Target lattice parameter b for ZnCd3Te3S (Amm2): scan of share of Te replaced by Se

Sought: the share of Te replaced by Se at which ZnCd3Te3S (Amm2) has a lattice parameter b of 8.8573 Å, within 0.0200 Å. Calculations with PBEsol in VASP 6.6.1. Only the settings 0, 33.3, 66.7 and 100 % are available for runs.

Run 1 at 33.3 %: 8.7142 Å. The value is too low, and the direction is not yet known. A second run at 100 % gives 8.3959 Å. The last two runs, joined by a straight line, put the target near 3 %. At 0 %, the closest setting available: 8.8710 Å. That matches 8.8573 Å within tolerance, and the search stops here, after three runs.